### Tuning the minimum direct gap of KI (rock salt) by pressure

For KI (rock salt), the pressure giving a minimum direct gap of 4.272 eV, within 0.030 eV, is located through PBEsol calculations in VASP. The available settings are limited to 0, 1, 2, 3 and 4 GPa. No other values can be run.

At 0 GPa, the result is 3.860 eV. The opening run at the end of the available range fell short of the target. With one side excluded, 2 GPa is tried next. It gives 4.152 eV. From a straight line through the last two points, the target lies near 2.8 GPa. At 3 GPa, the nearest setting, the result is 4.268 eV. This meets the target: 3 GPa gives 4.268 eV, after three runs.